Which of 13 crystals of space group C2/m has a band gap of 3.9 eV, within 0.2 eV? The band gap is calculated with HSE06@PBE in GPAW 26.7.0, one candidate at a time. All structures used here had first been relaxed with PBEsol. The following table lists the candidates and their mean atomic masses, which are already known.

| candidate | mean atomic mass (u) |
|---|---|
| LiZr2SbO6 | 41 |
| Ca3PbO4 | 49 |
| BaCO3 | 39 |
| PbGeO3 | 66 |
| Zr3SiO8 | 36 |
| Cs2LiGaH4F2 | 38 |
| K2BaSnO4 | 50 |
| Li2HfO3 | 40 |
| Na2MgGeO4 | 26 |
| Mg5Zn2O7 | 26 |
| KHgTe | 122 |
| Ga2AsP | 61 |
| WGe2O5 | 51 |

Since earlier results for crystals of space group C2/m show that those with a higher mean atomic mass mostly have a smaller band gap, the mean atomic mass of each candidate offered a guide to where its band gap would lie. The first candidate is Mg5Zn2O7, and its band gap comes out as 4.6 eV. The result lies above the target. The next candidate therefore has a higher mean atomic mass: Zr3SiO8, at 36 u, which gives 4.3 eV. According to a straight line through the last two results, a mean atomic mass of about 49 u should meet the target. The closest of the remaining crystals is Ca3PbO4, with 49 u, which gives 3.5 eV. The last two results, joined by a straight line, point to a mean atomic mass of about 42 u. Running LiZr2SbO6 (41 u), the nearest remaining, gives 3.8 eV. The search ends here, as this crystal is the one that was looked for.